Which of 17 crystals of space group P6_3/mmc has a maximum zone-centre phonon frequency without LO shift of 290.00 cm⁻¹, within 30.00 cm⁻¹, is determined with SevenNet-0 in SevenNet 0.13.0, the maximum zone-centre phonon frequency without LO shift being calculated for one candidate at a time. The bulk modulus of each candidate is known from earlier calculations and is listed below.

| candidate | bulk modulus (GPa) |
|---|---|
| Ni2Mo | 240.8 |
| GaBiO3 | 143.0 |
| TiNi2Sb | 144.3 |
| GaInSe3 | 53.5 |
| Ti3Al3C5 | 199.2 |
| Zr2GaC | 120.4 |
| MoB2 | 309.3 |
| GaInS3 | 68.0 |
| KLaO2 | 87.0 |
| Zr2TaC | 152.2 |
| ZrNi2Sb | 141.9 |
| LiTaSe2 | 61.9 |
| VMo2N3 | 354.6 |
| TaB2 | 295.1 |
| LiTaTe2 | 50.4 |
| BaTiTe3 | 29.3 |
| Hf2GaC | 123.1 |

Earlier results for crystals of space group P6_3/mmc indicate that a higher bulk modulus mostly comes with a higher maximum zone-centre phonon frequency without LO shift, and the candidates are chosen with this in mind.

The search starts with Ni2Mo, giving 402.31 cm⁻¹. The result exceeds the target, and a candidate with a lower bulk modulus is therefore chosen, namely Ti3Al3C5 (199.2 GPa). It yields 784.77 cm⁻¹. The result for Ti3Al3C5 moved away from the target, against the rule of thumb, so the bulk modulus is not all that counts. The search is continued. Since the target has been exceeded, LiTaTe2 is chosen for its lower bulk modulus of 50.4 GPa, and it gives 226.00 cm⁻¹. Linear estimation from the last two results gives a bulk modulus of about 67.4 GPa. The nearest remaining candidate, GaInS3 (68.0 GPa), is calculated and gives 304.02 cm⁻¹. With this result, the search is concluded. This crystal meets the target.